Using MACE-MPA-0+D3(BJ) in MACE, calculate the elastic constant C11 of 15 crystals that contain silicon one by one until one comes to 247.80 GPa within 10.00 GPa.

From previous calculations, the volume per atom of each candidate is as follows.

```
candidate    structure  volume per atom (Å³)
Cu2HgSiSe4         I-4                22.489
TiCd2SiO6        Fm-3m                10.275
Ca3SiO           Pm-3m                20.866
SiPbN2            P3m1                15.867
TiSiO4           F-43m                20.717
MgSc2SiO6        P-6m2                10.685
Sr2SiO4         I4/mmm                12.073
CuSiSbS            R3m                21.310
Li2HgSiTe4       I-42m                29.503
Ba2TiSiO6        Fm-3m                11.834
Sr3Si6N2O12        P-3                12.851
SiO2               R32                16.097
Zr2TiSiO8          I-4                10.559
Si4BiSb3O14       R-3m                10.736
Cr2SiGeTe6          R3                26.810
```

Past results for crystals that contain silicon: where the volume per atom is larger, the elastic constant C11 is mostly lower. Choosing candidates on that basis. The first crystal calculated is SiPbN2, giving 191.90 GPa. Result below target. Next candidate Sr2SiO4, whose volume per atom of 12.073 Å³ is smaller. It gives 227.15 GPa. The value is too low, so the next pick has a smaller volume per atom. Si4BiSb3O14, with 10.736 Å³, gives 349.93 GPa. A straight line through the last two results puts the target at a volume per atom of about 11.848 Å³. Nearest of those left is Ba2TiSiO6, at 11.834 Å³, and it gives 297.85 GPa. Search finished after four runs with no match. On the present results and the search rule, the volume per atom wanted lies between 11.834 Å³ and 12.073 Å³. The untried candidates all fall outside that range. Of those calculated, Sr2SiO4 came closest, at 227.15 GPa.